The target was a longitudinal speed of sound of 2.8 km/s, within 0.2 km/s, among 12 crystals of three elements. Calculations used PET-OMAD-S in UPET, one candidate at a time. The table below gives the known mean atomic mass of every candidate.

<table>
<tr><th>candidate</th><th>mean atomic mass (u)</th></tr>
<tr><td>W3Mo5N8 (P-6m2)</td><td>71.5</td></tr>
<tr><td>Zr5CN4 (R-3m)</td><td>52.4</td></tr>
<tr><td>Ba3Ge2Pb7 (C2/m)</td><td>167.3</td></tr>
<tr><td>Si22GeSn (P1)</td><td>33.7</td></tr>
<tr><td>GaIn2N3 (P-3m1)</td><td>56.9</td></tr>
<tr><td>Ga3BAs4 (P-43m)</td><td>65.0</td></tr>
<tr><td>TiTaN (P31m)</td><td>80.9</td></tr>
<tr><td>NbPbO3 (cubic perovskite)</td><td>69.6</td></tr>
<tr><td>KNa3Br4 (Pm-3m)</td><td>53.5</td></tr>
<tr><td>Hf2BC (R-3m)</td><td>95.0</td></tr>
<tr><td>Hf3CN2 (C2/m)</td><td>95.9</td></tr>
<tr><td>LuInCu2 (Heusler)</td><td>104.2</td></tr>
</table>

Among crystals of three elements, a higher mean atomic mass had mostly gone with a lower longitudinal speed of sound in earlier results. The search used this as a guide, within crystals of three elements only.

The first candidate was W3Mo5N8, with a calculated longitudinal speed of sound of 7.1 km/s.

The result lay above the target. The next candidate, Ba3Ge2Pb7, had a higher mean atomic mass (167.3 u) and gave 2.3 km/s.

The result lay below the target. The next candidate, Hf3CN2, had a lower mean atomic mass (95.9 u) and gave 5.9 km/s.

Since the value exceeded the target, LuInCu2 was chosen for its higher mean atomic mass of 104.2 u. Its result was 3.8 km/s.

The search ended without a match. Based on the results so far and the rule that guided the search, the wanted crystal was expected to have a mean atomic mass between 104.2 u and 167.3 u, but no untried candidate fell in that range. The closest result was that of Ba3Ge2Pb7, at 2.3 km/s.